Selecting from crystals of space group P-4m2 by minimum direct gap

Given 13 crystals of space group P-4m2, we look for one whose minimum direct gap equals 0.9 eV within 0.1 eV, calculating candidates one by one with LDA in Quantum ESPRESSO 7.5. The geometries used here come from an earlier relaxation with PBEsol. The table lists the known mean atomic mass of every candidate.

| candidate | mean atomic mass (u) |
|---|---|
| Li12CrMoN8 | 15.6 |
| HfTi3O8 | 37.5 |
| Li12WMoN8 | 21.6 |
| Ga2AsP | 61.3 |
| ZrHfO4 | 55.6 |
| YGaN2 | 46.7 |
| Mg2SeS | 39.9 |
| YNbO4 | 41.0 |
| HfSi3C4 | 38.8 |
| YInN2 | 57.9 |
| ZrSO | 46.4 |
| Cd2SeS | 84.0 |
| AlGa3Sb2As2 | 78.7 |

Earlier results for crystals of space group P-4m2 show that those with a higher mean atomic mass mostly have a smaller minimum direct gap. This guides the choice of the next candidate.

1. Start with HfTi3O8. The result is 2.3 eV.
2. This result is too high. A crystal with a higher mean atomic mass is tried next. That is Ga2AsP, with a mean atomic mass of 61.3 u. It gives 0.9 eV.

This is the required crystal. The search took two runs.